At what strain along [110] under uniaxial stress does the density of Rb2SnCl6 (Fm-3m) come to 3.12 g/cm³, within 0.01 g/cm³? To find out, calculations were run with r2SCAN in the unnamed code. Calculations are available only at the settings -3, -1.5, 0, +1.5 and +3 %.

At −1.5 %, the first calculation yields 3.19 g/cm³. It is established that stretching a crystal usually lowers its density. Since the value so far is too high, the search moved to +1.5 %, where the calculation gave 3.14 g/cm³. A linear estimate from the last two results places the target near +2.7 %. The closest setting that can be used is +3 %, and it yields 3.12 g/cm³. This meets the target of 3.12 g/cm³ within the tolerance, and the search concludes after three runs.